The question addressed here is which of 9 crystals of space group P2_1/m reaches a band gap of 3.382 eV, allowing a deviation of 0.200 eV. Candidates were calculated singly with TPSS in VASP 6.6.1. All calculations start from structures relaxed with PBEsol. The following table gives the previously known mean atomic mass for every candidate.

| candidate | mean atomic mass (u) |
|---|---|
| GeSO3 | 30.5 |
| KClO3 | 24.5 |
| PbSO3 | 57.5 |
| TiPdSi2 | 52.6 |
| ZrHfCN | 73.9 |
| BaSO3 | 43.5 |
| CsClO3 | 43.3 |
| LiClO3 | 18.1 |
| In2BiSb | 140.1 |

In earlier results for crystals of space group P2_1/m, crystals with a higher mean atomic mass have mostly shown a smaller band gap. This observation is used to choose among the candidates.

The value obtained for In2BiSb, the starting candidate, is 0.000 eV. The next candidate is ZrHfCN, selected for its lower mean atomic mass of 73.9 u, since the previous value was too low. Its result is 0.000 eV. To raise the result, a candidate with a lower mean atomic mass is needed. GeSO3, at 30.5 u, gives 3.356 eV. The result falls within the tolerance, so this crystal is the one that was looked for, and the search ends after three runs.